For Pr2TiNiO6 (Fm-3m), the density of states at the Fermi level should reach 2.30 states/eV per atom, within 0.01 states/eV per atom. The task is to find the pressure at which this happens. Each run is a PBEsol calculation in VASP 6.6.1. Results can be computed for 0, 4, 8 and 12 GPa, but not for any other setting.

The search begins at 0 GPa. Here the result is 2.38 states/eV per atom. A value above the target at the end of the range leaves only one direction open. The run with 4 GPa comes next and gives 2.30 states/eV per atom. This is within the tolerance. The search is complete.